Tuning the mean nearest-neighbour distance of Ga3AlN4 (P-43m) through the biaxial strain in the (110) plane

To find out at which biaxial strain in the (110) plane the mean nearest-neighbour distance of Ga3AlN4 (P-43m) equals 1.909 Å to within 0.001 Å, a series of LDA calculations was run in VASP 6.6.1. Only the settings 0, +1, +2 and +3 % were available for the runs.

The search begins at 0 %, where the result is 1.901 Å. Physics gives a clear hint here: stretching a crystal usually moves its atoms apart. With the value too low, the next setting to try was +1 %, and it produced 1.909 Å. This value is sufficiently close to the target, and so no further runs were needed.